Finding the biaxial strain in the (001) plane at which WMo3 (P4/mmm) reaches a given Fermi velocity

Search for the biaxial strain in the (001) plane that brings the Fermi velocity of WMo3 (P4/mmm) to 5.07 ×10⁵ m/s, within 0.03 ×10⁵ m/s, using PBEsol calculations in SIESTA 5.4.2. Only -0.75, 0, +0.75 and +1.5 % can be run, and nothing else is available.

At +0.75 % the result is 4.90 ×10⁵ m/s.
Result below target, direction not yet known. A further run at +1.5 % gives 4.83 ×10⁵ m/s.
A straight line through the last two runs reaches the target at about −1.07 %. Nearest available setting is −0.75 %, which gives 5.17 ×10⁵ m/s.
From a linear estimate the target lies at about −0.09 %. The run at 0 %, as near as is available, gives 5.01 ×10⁵ m/s.
Neither −0.75 % nor 0 % is within tolerance, though the target (5.07 ×10⁵ m/s) lies between their results and the two are neighbouring settings. The closer of the two is 0 %, with 5.01 ×10⁵ m/s. By straight-line interpolation the target would be reached near −0.28 %.